At which pressure does PbTe (rock salt) attain a density of 8.228 g/cm³, within 0.050 g/cm³? The question was addressed by a series of SevenNet-l3i5 calculations in SevenNet. Runs can be carried out at 0, 1.5, 3 and 6 GPa and at no other settings.

The first run, at 0 GPa, gave 7.850 g/cm³. As the result is too low and pressure raises the density, the search was moved accordingly. With 1.5 GPa, 8.131 g/cm³ was obtained. The step was too small. A run further along, at 3 GPa, resulted in 8.381 g/cm³. Between 1.5 GPa and 3 GPa, two adjacent settings, the target of 8.228 g/cm³ is crossed, but neither result is close enough to it. The nearest value is 8.131 g/cm³, for 1.5 GPa. By linear interpolation, the target would be reached at about 2.1 GPa.

A complete list of the runs, in the order in which they were performed, is given in the table below.

| pressure (GPa) | density (g/cm³) |
|---|---|
| 0 | 7.850 |
| 1.5 | 8.131 |
| 3 | 8.381 |